Locating a crystal with a given ionisation energy among sheets that contain boron

We search 9 sheets that contain boron for an ionisation energy of 7.3 eV, with a tolerance of 0.1 eV, calculating one candidate at a time with rev-vdW-DF2 in VASP 6.6.1.

Earlier calculations have already provided the mean nearest-neighbour distance for all the candidates, which are listed here.

```
candidate	form	mean nearest-neighbour distance (Å)
B2O3	3 layers	1.37
BP	5 layers	1.85
B3P2N	single layer	1.60
BAs	3 layers	1.96
BN	2 layers	1.45
B2SeC	3 layers	1.74
BSb	single layer	2.16
InB2N3	3 layers	1.57
B2AsN	2 layers	1.60
```

Previous work on sheets that contain boron shows that a larger mean nearest-neighbour distance mostly comes with a lower ionisation energy, which gives us a sensible order in which to try the candidates.

The first candidate is B3P2N, whose ionisation energy comes out at 4.6 eV.

The value lies below the target, and the next choice is therefore B2O3, with a smaller mean nearest-neighbour distance of 1.37 Å. Its result is 7.3 eV.

This crystal meets the requirement, so no further candidates need to be checked.